## Band gap of HfSi2GeO8 (I-4m2) as a function of biaxial strain in the (001) plane

Calculations with BLYP in SIESTA are used to determine the biaxial strain in the (001) plane at which HfSi2GeO8 (I-4m2) has a band gap of 0.980 eV, within 0.010 eV. The calculations start from structures previously relaxed with PBE. Because the runs were restricted to -1.6, -0.8, 0, +0.8 and +1.6 %, intermediate settings are not considered here.

For the first run, at -1.6 %, the value obtained is 1.157 eV.

Because the opening run at the extreme end of the range already produced a value above the target, the search could move in one direction only. At 0 % the result was 1.030 eV.

From a straight line through the latest two points, the target is expected at about +0.63 %. The next run therefore uses +0.8 %, the closest available setting, and yields 0.980 eV.

In total three runs were needed, as this result falls within the tolerance.